We determine the thickness of a film with (110) faces for which the density of states near the Fermi level of Mo (bcc) comes to 0.78 states/eV per atom, within 0.01 states/eV per atom, by a sequence of calculations with LDA in Quantum ESPRESSO 7.5. At settings other than 6.6, 11, 15.4 and 19.8 Å, no runs could be done.

Starting at 6.6 Å, one obtains 0.99 states/eV per atom.

The value from the first run is too high, and that run used the extreme setting. Accordingly, the search continues on the one remaining side with 15.4 Å, which gives 0.78 states/eV per atom.

With this value the tolerance is met, and the search is complete.